At which biaxial strain in the (001) plane does the minimum optical phonon frequency of BaSnO3 (cubic perovskite) come to 122 cm⁻¹, within 1 cm⁻¹? Calculations with PBEsol in VASP answer this. Runs are available only at the following settings: -3, -2, -1 and 0 %.

Run 1 at -2 %: 129 cm⁻¹.

Too high. To establish the direction, the next run is at -3 %, which gives 132 cm⁻¹.

From a straight line through the two latest results, the target falls at roughly +0.3 %. The closest available setting is 0 %. It yields 121 cm⁻¹.

The result meets the target of 122 cm⁻¹ within tolerance. The search ends after three runs.